# Among crystals of three elements, one crystal with the wanted maximum zone-centre phonon frequency without LO shift

Among 10 crystals of three elements, a crystal is sought whose maximum zone-centre phonon frequency without LO shift is 657.1 cm⁻¹, within 10.0 cm⁻¹. Each candidate is calculated in turn with PBEsol, using VASP 6.6.1.

From earlier calculations, the candidates have the following values of volume per atom.

```
candidate         structure  volume per atom (Å³)
PdIrGe2              Pmc2_1                 15.61
Ca3BiAs               Pm-3m                 32.49
NaTaO2             P6_3/mmc                 10.82
BaPbBr6                R-3m                 34.22
ZrTaAl2              P4/mmm                 17.48
Sr2SbCl                P3m1                 38.53
CsTaO3     cubic perovskite                 13.76
IrSbSe               Pca2_1                 19.73
AlCuS2                I-42d                 18.07
CoIrSi2              P4/mmm                 11.76
```

Earlier results for crystals of three elements show that those with a larger volume per atom mostly have a lower maximum zone-centre phonon frequency without LO shift. This guides the choice of candidates. The search begins with CoIrSi2. Its maximum zone-centre phonon frequency without LO shift is calculated as 454.2 cm⁻¹. Since the result is too low, NaTaO2 is chosen next for its smaller volume per atom of 10.82 Å³. The result is 659.3 cm⁻¹. With the target at 657.1 cm⁻¹, this result is close enough, and the search concludes with this crystal.